# TaNbO4 (Cmmm): finding the pressure that gives a chosen lattice parameter c

The aim here is to find the pressure that gives TaNbO4 (Cmmm) a lattice parameter c of 2.802 Å, within 0.004 Å. I ran the calculations with PBEsol in Quantum ESPRESSO 7.5. The available settings are 0, 5, 10 and 20 GPa. No runs are possible between or beyond these values.

The first run, at 0 GPa, gave 2.875 Å. At this point the result was too high. It is known that pressure usually shortens the lattice parameters, and that told me which side to search on. The next setting was 5 GPa, with a result of 2.855 Å. A linear estimate from the last two runs points to about 18.2 GPa. I used 20 GPa, the closest available setting, and it gave 2.801 Å. Since this lies within the tolerance, no further runs were needed. The search took three runs in total.